The question addressed here is which biaxial strain in the plane normal to [001] gives WSe2 (P6_3/mmc) a minimum direct gap of 1.47 eV, with a tolerance of 0.01 eV. The answer is obtained from PBEsol calculations in the unnamed code. The set of admissible settings is restricted to -3, -2.4, -1.8, -1.2, -0.6 and 0 %.

Starting at 0 %, the value obtained is 1.65 eV. At the extreme setting used first, the computed value is too high. The remaining settings lie on a single side, and -1.8 % is taken next. It gives 1.49 eV. The last step went in the right direction but not far enough, so the next run is made further on, at -2.4 %. It gives 1.44 eV. Since -2.4 % and -1.8 % are neighbours and their results fall on either side of 1.47 eV without meeting the tolerance, no further setting remains to be tried. Of the two, -1.8 % comes closest, with 1.49 eV. Interpolating linearly gives an estimate of about -2.04 %.